Let's find, for ZrPtAs2Cl2 (P2/m), the pressure at which the lattice parameter a is 5.95 Å, allowing 0.01 Å either way. The calculations are done with r2SCAN+D3(BJ) in VASP. The runs available to us cover 0, 1.5, 3, 4.5 and 6 GPa, and nothing in between.

We start at 0 GPa and get 6.12 Å. With the value too high, and given that pressure usually shortens the lattice parameters, the next setting to try is 1.5 GPa. It gives 6.05 Å. A straight line through the last two runs hits the target at about 3.6 GPa. The nearest available setting is 3 GPa, and there we get 5.98 Å. Still short of the target after that step, so the next run goes further, to 4.5 GPa. It gives 5.94 Å. Here the result is inside the tolerance, and the search is done after four runs. Between the runs, an interpolation puts exactly 5.95 Å at about 4.13 GPa.